The volume per atom of Ti2TaNbB8 (Pmmm) should come to 8.50 Å³, within 0.03 Å³. Runs with PBEsol in VASP 6.6.1 search for the biaxial strain in the (100) plane that gives it. Runs are possible only at -1.5, 0, +1.5 and +3 %.

At 0 %, the first run gives 8.72 Å³.

Because stretching a crystal usually gives it more volume, a value that is too high points to -1.5 % as the next setting. It gives 8.51 Å³.

With this result inside the tolerance, the search is complete.